## Finding the strain along [110] under uniaxial stress that gives AlPO4 (I-4) a chosen effective hole mass

For AlPO4 (I-4), we search for the strain along [110] under uniaxial stress at which the effective hole mass equals 4.21 mₑ within 0.06 mₑ. All runs use GLLB-SC in GPAW. The calculations start from structures already relaxed with PBEsol. Only -1.2, 0, +1.2 and +2.4 % are available as settings for the runs.

We start at +1.2 % and obtain 4.47 mₑ. The result lies above the target. To find the direction, we run at 0 %, which yields 4.68 mₑ. The linear estimate from the last two runs points to about +2.7 %. We run at +2.4 %, the closest available setting, and obtain 4.19 mₑ. With this run the target 4.21 mₑ is met within the tolerance. The search is complete after three runs.